The aim is to find which of 9 crystals of space group C2 has a formation energy of −0.7904 eV/atom, to within 0.0600 eV/atom. The formation energy is calculated for one candidate at a time with LDA in CP2K.

Earlier calculations give the following mean nearest-neighbour distance for the candidates:

| candidate | mean nearest-neighbour distance (Å) |
|---|---|
| Sc3Al2InN6 | 2.099 |
| Sn4Pb6Te6Se3S | 3.006 |
| Si2CO6 | 1.478 |
| Ga2In4Sb3P3 | 2.491 |
| Sn2CO6 | 1.620 |
| AlGa2SbAs2 | 2.470 |
| Ge2CO6 | 1.530 |
| Zn2Sn2Sb3P | 2.488 |
| Mg2Ge2AsP3 | 2.372 |

For crystals of space group C2, previous results suggest that the formation energy is mostly higher when the mean nearest-neighbour distance is larger, and the candidates are chosen with this in mind.

First, Ge2CO6 is calculated: −1.6595 eV/atom.

As the result is too low, the search moves to a larger mean nearest-neighbour distance, choosing Sc3Al2InN6 (2.099 Å). This gives −1.6493 eV/atom.

Since this lies below the target, the next candidate is Ga2In4Sb3P3, with a larger mean nearest-neighbour distance of 2.491 Å. It gives −0.1683 eV/atom.

On a linear estimate, the target corresponds to a mean nearest-neighbour distance near 2.326 Å. Among the remaining crystals Mg2Ge2AsP3 is closest, at 2.372 Å, and its result is −0.2774 eV/atom.

The search ended without a match. Going by the results so far and the rule that guided the search, the wanted crystal should have a mean nearest-neighbour distance between 2.099 Å and 2.372 Å, but none of the untried candidates falls within that range. The closest result was that of Mg2Ge2AsP3, at −0.2774 eV/atom.